I searched for the biaxial strain in the (0001) plane at which the mean nearest-neighbour distance of WN (WC type) is 2.1672 Å, give or take 0.0005 Å, using LDA in SIESTA. Only -2.25, -1.5, -0.75 and 0 % are available as settings for these runs.

Starting at -2.25 %, the calculation gave 2.1629 Å. With the current value too low, and given that stretching a crystal usually moves its atoms apart, the sensible next step was -0.75 %. It produced 2.1701 Å. A linear estimate from the last two runs gives about -1.35 %. Running at -1.5 %, the nearest setting available, gave 2.1671 Å. This lands close enough to the target of 2.1672 Å, and the search ended after three runs.

For reference, here are all of these runs in a table, in the order they were done.

| strain (%) | mean nearest-neighbour distance (Å) |
|---|---|
| -2.25 | 2.1629 |
| -0.75 | 2.1701 |
| -1.5 | 2.1671 |